Search over biaxial strain in the (0001) plane for a prescribed density of BAs (wurtzite)

The question is at which biaxial strain in the (0001) plane the density of BAs (wurtzite) equals 5.039 g/cm³, to within 0.020 g/cm³. It is answered by WC calculations carried out in GPAW. Runs are available only at the following settings: -2, -1, 0, +1 and +2 %.

The first run is made at -2 % and gives 5.431 g/cm³. Because stretching a crystal usually lowers its density, and the value obtained so far is too high, the search moves to 0 %. This run gives 5.233 g/cm³. A straight line through the two most recent results crosses the target at approximately +2.0 %. Calculated at +2 %: 5.043 g/cm³. This is within the tolerance, and the search ends.